The task was to find the biaxial strain in the (0001) plane at which the in-plane stress of InSb (wurtzite) reached 1.4 GPa, within 0.1 GPa. This was answered with calculations using MACE-MPA-0+D3(BJ) in MACE. The available settings were -1.6, -0.8, +0.8 and +1.6 %, and no runs were made at other values.

The first run, at +0.8 %, gave 0.7 GPa.

Because more stretching needs more tensile stress, a value that was too low pointed towards +1.6 %. The run at +1.6 % gave 1.4 GPa. This was within the tolerance, and the search ended there.